This section determines the biaxial strain in the (0001) plane at which HfC (P6_3mc) has a band gap of 2.123 eV, to within 0.005 eV, using PBE0@PBE calculations in GPAW. Before these calculations, I relaxed the crystal structures with PBE. I could run the calculations only at the following settings: -1.5, -1, -0.5 and 0 %.

A first run at -1 % resulted in 2.080 eV. As the result was below the target and its direction of change was not yet known, I tried -1.5 % next and obtained 2.049 eV. From a straight line through the previous two runs, I estimated about -0.31 %. The nearest setting available was -0.5 %, where the value came out as 2.120 eV. With this value inside the tolerance, I ended the search, having made three runs.